Among 8 crystals of space group R3m, one with a minimum direct gap of 1.51 eV (within 0.20 eV) is sought. Candidates are calculated one after the other with HSE06@PBE in GPAW 26.7.0. The crystal structures had been relaxed beforehand with PBEsol, a different method from the one used here.

Values of mean atomic mass are known in advance for all candidates and are shown below.

| candidate | mean atomic mass (u) |
|---|---|
| Tl3AsS3 | 112.0 |
| GaBP2 | 35.6 |
| ZrGe2SnO6 | 45.1 |
| Mg2TeS | 52.1 |
| Al2Ga2SbAs3 | 67.5 |
| KCNO | 20.3 |
| KClO3 | 24.5 |
| GeSnSeS | 75.6 |

The choice was guided by a trend seen in earlier results for crystals of space group R3m: a higher mean atomic mass mostly comes with a smaller minimum direct gap.

Starting with KCNO, a value of 6.05 eV is found.

Too high a value is obtained, so the search moves to a higher mean atomic mass. GeSnSeS, at 75.6 u, gives 0.29 eV.

A linear estimate from the last two results places the target near a mean atomic mass of 63.9 u. The closest remaining candidate is Al2Ga2SbAs3, at 67.5 u, which gives 1.02 eV.

The linear estimate based on the last two points gives a mean atomic mass of about 62.1 u. Among the candidates not yet calculated, Mg2TeS is closest at 52.1 u. It gives 2.23 eV.

The search is concluded without a match. Based on the results so far and the selection rule used, the sought crystal should have a mean atomic mass between 52.1 u and 67.5 u, but none of the untried candidates falls in that range. The closest result, 1.02 eV, was obtained for Al2Ga2SbAs3.